The Debye temperature of crystals of three elements: locating a match

We search among 9 crystals of three elements for one with a Debye temperature of 467 K within 10 K, computing one candidate after the other with PBE in VASP 6.6.1. The candidates and their known mean atomic masses:

| candidate | structure | mean atomic mass (u) |
|---|---|---|
| SrTiO3 | R3m | 36.7 |
| SrInN | P4_2/mmc | 72.1 |
| MgCd2Se3 | P6_3mc | 81.0 |
| Zn4Se3S | Pm-3m | 66.3 |
| Li2MgHg | P4/mmm | 59.7 |
| Al3InSb4 | Pmm2 | 85.4 |
| LaPd2Sn | P4/mmm | 117.6 |
| Ga2InP3 | P6_3mc | 57.9 |
| Al2CoCu | Heusler | 44.1 |

Among crystals of three elements, a higher mean atomic mass mostly goes with a lower Debye temperature, according to earlier results. This guides our choice of candidates.

A first calculation for SrTiO3 yields 489 K.

We need a higher mean atomic mass and take Ga2InP3, with 57.9 u. It returns 365 K.

A straight line through the last two results places the target at a mean atomic mass of about 40.5 u. Among the remaining candidates, Al2CoCu comes nearest, with 44.1 u, and gives 473 K.

With this the target 467 K is reached, and this crystal is our answer. The search uses three runs.